## Screening crystals of space group P3m1 by effective hole mass

Target: an effective hole mass of 0.690 mₑ, within 0.010 mₑ. The candidates are 8 crystals of space group P3m1. Their effective hole mass is calculated one by one with PBEsol in CP2K 2026.2. The structures used here come from an earlier relaxation with r2SCAN.

The minimum direct gap of every candidate is known from earlier calculations. It is listed below.

| candidate | minimum direct gap (eV) |
|---|---|
| Mg3HgS4 | 1.20 |
| ZrCdN2 | 1.24 |
| AlGa4InN6 | 0.82 |
| CaTiN2 | 2.04 |
| Cd3HgS4 | 0.43 |
| ZrHfSnO6 | 3.04 |
| Zn3HgS4 | 0.72 |
| MgZrN2 | 2.92 |

Earlier results cover crystals of space group P3m1. In them, a larger effective hole mass usually accompanies a larger minimum direct gap. That trend guides which candidate comes next. The opening candidate is Zn3HgS4, with a result of 0.375 mₑ. Too low. The next pick is CaTiN2, whose minimum direct gap is larger, at 2.04 eV. The result is 0.684 mₑ. CaTiN2 gives 0.684 mₑ. That meets the target of 0.690 mₑ. The search took two runs.